Screening crystals of three elements by mean nearest-neighbour distance

We look for a crystal among 13 crystals of three elements with a mean nearest-neighbour distance of 1.9102 Å. A deviation of up to 0.0300 Å is accepted. Each candidate is calculated separately with VASP at the PBEsol level. For all candidates, the mean atomic mass is known in advance:

```
candidate           mean atomic mass (u)
InCuO2 (P4mm)                      52.59
Fe2SbO5 (I4_1/amd)                 39.18
CaZn2O3 (C2)                       36.47
Pt2Bi3Sb (P2_1)                   189.81
GdRu3Si2 (P6/mmm)                  86.11
MnMoB4 (Pmmm)                      32.35
Si5Ge2C (P-42m)                    37.21
NiPtF6 (R-3)                       45.97
CaAs2O6 (P-31m)                    31.77
Ti2GaC (R-3m)                      44.37
Ti2CuIr (P4/mmm)                   87.88
MnCdSe2 (Cm)                       81.32
Al2HgS4 (I-4)                      54.68
```

The choice is guided by earlier results for crystals of three elements. They show that a higher mean atomic mass mostly comes with a larger mean nearest-neighbour distance.

The search begins with InCuO2, which gives 2.0574 Å.

The result is above the target. The next candidate should have a lower mean atomic mass. We take CaAs2O6, whose mean atomic mass is 31.77 u, and get 1.9086 Å.

This is the crystal the search was after. It took two runs to find it.